Screening crystals of space group I4/mmm that contain antimony by formation energy

Which of 11 crystals of space group I4/mmm that contain antimony has a formation energy of -0.2480 eV/atom, to within 0.0300 eV/atom? The formation energy is calculated for one candidate at a time, with PET-OMat-S in UPET.

Earlier calculations give the mean nearest-neighbour distance of each candidate, as listed in the table below.

```
candidate       mean nearest-neighbour distance (Å)
BaHfSb2                                       3.159
Ni4AgSn2Sb                                    2.578
YPt2Sb2                                       2.812
BaCrSb2                                       3.073
InCu4Sn2Sb                                    2.705
InAg4Sn2Sb                                    2.907
GaNi4Sn2Sb                                    2.519
InPd4Sn2Sb                                    2.749
Ni8Cu2Ag2SnSb3                                2.594
NaFe2Sb2                                      2.732
InAu4Sn2Sb                                    2.873
```

To guide the choice, we rely on earlier results for crystals of space group I4/mmm that contain antimony: where the mean nearest-neighbour distance is larger, the formation energy is mostly lower.

The search begins with YPt2Sb2, for which the result is -0.5705 eV/atom.

The result is below the target, so we move to a crystal with a smaller mean nearest-neighbour distance. We choose Ni8Cu2Ag2SnSb3 (2.594 Å), which gives -0.0496 eV/atom.

The last two results, joined by a straight line, point to a mean nearest-neighbour distance near 2.677 Å. We therefore try InCu4Sn2Sb (2.705 Å), the nearest remaining candidate, and obtain 0.1951 eV/atom.

The result for InCu4Sn2Sb moved away from the target, against the rule of thumb, so the mean nearest-neighbour distance is not all that matters. The search continues. To bring the value down, we pick a crystal with a larger mean nearest-neighbour distance: InPd4Sn2Sb, at 2.749 Å. This gives -0.2536 eV/atom.

That matches the target of -0.2480 eV/atom within the tolerance, and the search is complete after four runs.